### Finding the share of Sr replaced by Pb that gives Sr3MgNb2O9 (P-3m1) a chosen volume per atom

This page records a search for the share of Sr replaced by Pb at which the volume per atom of Sr3MgNb2O9 (P-3m1) comes to 13.687 Å³, with a tolerance of 0.020 Å³. All runs use MACE-MPA-0 in MACE. The set of possible runs is fixed: 0, 33.3, 66.7 and 100 %.

A first calculation at 0 % yields 13.347 Å³. The first setting tried sits at the edge of the range, and the result was too low. Only settings on one side are left to try. 33.3 % comes next and yields 13.464 Å³.

From a straight line through the last two runs, the target should lie near 97 %. A run at 100 %, the nearest setting on offer, gives 13.690 Å³. The result lies within the tolerance, which ends the search after three runs.